This entry records a search among 13 crystals that contain oxygen for one with an effective electron mass of 0.414 mₑ, to within 0.030 mₑ. Candidates are calculated one after another using PBEsol+U in SIESTA. The geometries were not relaxed in these calculations but taken from an earlier relaxation with PBEsol.

The table below lists the minimum direct gap of the candidates, taken from previous calculations.

| candidate | structure | minimum direct gap (eV) |
|---|---|---|
| TiSnPb2O6 | P4/mmm | 2.11 |
| Cd2SeSO8 | Amm2 | 2.34 |
| Si3SnO8 | C2 | 3.53 |
| HfSi3O8 | C2 | 5.42 |
| SrY2TiO6 | R32 | 2.47 |
| LaNbO4 | Pmc2_1 | 2.86 |
| AlInCu2O4 | P-3m1 | 1.86 |
| Ba3Ti2SnO9 | P4/mmm | 2.30 |
| ZrGeO4 | P-4m2 | 0.99 |
| ScInCu2O4 | C2/m | 1.47 |
| TiGe2SnO6 | P4mm | 2.45 |
| ScIn2Cu3O6 | C2/m | 1.67 |
| Si3GeO8 | P2 | 4.12 |

In earlier work on crystals that contain oxygen, crystals with a larger minimum direct gap have mostly shown a larger effective electron mass. The next candidate is chosen with this in mind.

The first calculation, for TiSnPb2O6, yielded 0.298 mₑ.

As the value is too low, the search moved to a larger minimum direct gap, choosing TiGe2SnO6 (2.45 eV). The calculation gave 0.480 mₑ.

The straight line through the two latest results met the target at a minimum direct gap of about 2.33 eV, and Cd2SeSO8, at 2.34 eV, was the nearest candidate left. It gave 0.395 mₑ.

This identifies the crystal in question, and no further candidates were examined.